Which of 9 crystals that contain silicon has a minimum direct gap of 5.937 eV, within 0.200 eV? The minimum direct gap is calculated for one candidate at a time with PBE0@PBE in GPAW 26.7.0. The crystal structures had been relaxed beforehand with PBE.

Known values of mean atomic mass for the candidates:

```
candidate  structure  mean atomic mass (u)
ZrSiGe2O8       Pmmm                 32.71
MgSiO3           R3c                 20.08
Si2PbN4           Pm                 45.63
ZrSiO4         I-4m2                 30.55
Si5Sn           P3m1                 43.19
Hf2SiGeO8       Cmm2                 48.81
SiGe          P6_3mc                 50.36
ZrHfSi2O8      I-4m2                 37.82
SiGe            Pmm2                 50.36
```

Trend from earlier results, limited to crystals that contain silicon: higher mean atomic mass, mostly smaller minimum direct gap. Candidates are picked accordingly.

For SiGe (P6_3mc), the first candidate, the minimum direct gap comes out as 1.531 eV.

The result falls short of the target. Next is a crystal with a lower mean atomic mass, ZrSiGe2O8 (32.71 u), which gives 3.850 eV.

Since the value is below the target, a candidate with a lower mean atomic mass follows: MgSiO3, at 20.08 u. Result: 7.809 eV.

Since the value is above the target, a candidate with a higher mean atomic mass follows: ZrSiO4, at 30.55 u. Result: 5.964 eV.

This crystal meets the criterion, so no further candidates are checked.